**Steering W2MoSi6 (C222) towards a target lattice parameter a through the share of Si replaced by Ge**

Our target is a lattice parameter a of 4.7808 Å for W2MoSi6 (C222), within 0.0100 Å, and the setting to vary is the share of Si replaced by Ge. Each run is a PBEsol calculation in Quantum ESPRESSO. The choice is limited, as the calculations can be carried out only at 0, 33.3, 50, 83.3 and 100 %.

Starting at 50 %, we obtain 4.6765 Å. That is too low, and a single run does not show which way to go, so a second is made at 100 %. It gives 4.7848 Å. This falls within the tolerance of the target, and the search ends after two runs. An interpolation between the runs places the exact value of 4.7808 Å at about 98.2 %.